Finding the share of In replaced by Al that gives In4SbAs2P (Pmm2) the wanted mean nearest-neighbour distance

Using MACE-MPA-0 in MACE 0.3.16, I vary the share of In replaced by Al until the mean nearest-neighbour distance of In4SbAs2P (Pmm2) is 2.462 Å to within 0.006 Å. The settings open to me are 0, 25, 50, 75 and 100 %, and nothing else.

At 25 % the result is 2.561 Å. The value is above the target. To find out which way to move, I ran 0 %, which gives 2.653 Å. Drawing a straight line through the last two points puts the target near 52 %. At 50 %, the nearest available, the result is 2.519 Å. The last two runs, joined by a straight line, point to about 71 %. The closest I can take is 75 %, which gives 2.464 Å. Good enough: the result is within tolerance, and I made four runs in total.

All runs from this entry, in the order I carried them out, are in the table below.

```
share replaced (%)  mean nearest-neighbour distance (Å)
25                                                2.561
0                                                 2.653
50                                                2.519
75                                                2.464
```